# Selecting one of the crystals that contain oxygen by its density

The density of 12 crystals that contain oxygen is not yet known. One with 5.752 g/cm³, within 0.100 g/cm³, is wanted. They are calculated one at a time with r2SCAN in GPAW.

The candidates and their known mean atomic mass are as follows:

| candidate | mean atomic mass (u) |
|---|---|
| Sr2ZrSnO6 (Fm-3m) | 48.12 |
| Ba2ZrO4 (I4/mmm) | 61.41 |
| Ba2CaMoO6 (Fm-3m) | 50.67 |
| LuScSi2O7 (C2) | 35.28 |
| Cu7AgO4 (P2/m) | 51.39 |
| Os2Bi2O7 (Fd-3m) | 82.76 |
| CsBrO3 (R3m) | 52.16 |
| SrZrAl2O6 (P4/mmm) | 32.88 |
| Sc2TaNbN4O2 (Amm2) | 45.18 |
| CuAgO (Cmme) | 62.47 |
| ScOF (P2_1/c) | 26.65 |
| CaMg2CdO4 (Cm) | 33.14 |

For crystals that contain oxygen, earlier results link mean atomic mass and density. A higher mean atomic mass usually comes with a higher density. The next candidate is chosen on this basis.

The search starts with Ba2ZrO4. The result is 5.996 g/cm³.

The value is too high. So the next pick is Cu7AgO4, whose mean atomic mass is lower, at 51.39 u. It gives 6.329 g/cm³.

The result for Cu7AgO4 moved away from the target, against the rule of thumb. So the mean atomic mass is not all that counts. The search goes on. As the result is too high, Sc2TaNbN4O2 is chosen next, its mean atomic mass of 45.18 u being lower. It produces 4.625 g/cm³.

A straight line through the last two results reaches the target at a mean atomic mass near 49.29 u. The closest candidate still left is Sr2ZrSnO6 (48.12 u), which gives 5.817 g/cm³.

This is the crystal sought. The search took four runs.